This search looks for the strain along [0001] under uniaxial stress that gives Ti4TaC5 (R-3m) a volume per atom of 10.27 Å³, within 0.02 Å³. Each run is a calculation with PBEsol in VASP 6.6.1. The calculations could be run only at -1.5, 0, +1.5 and +3 %.

The first run, at 0 %, gives 10.14 Å³. A known effect guides the next step: stretching a crystal usually gives it more volume. The value so far is too low. So the search moves to +3 %. That run gives 10.32 Å³. A linear estimate from the last two runs puts the target near +2.2 %. We run at +1.5 %, the nearest setting. The result is 10.23 Å³. Here the search comes up empty. The target of 10.27 Å³ falls between the results of the neighbouring settings +1.5 % and +3 %. Neither one is close enough. +1.5 % comes nearest, with 10.23 Å³. Interpolating in a straight line suggests the target would be reached at about +2.2 %.

The table that follows sums up the runs, from first to last.

```
strain (%)  volume per atom (Å³)
0                          10.14
3                          10.32
1.5                        10.23
```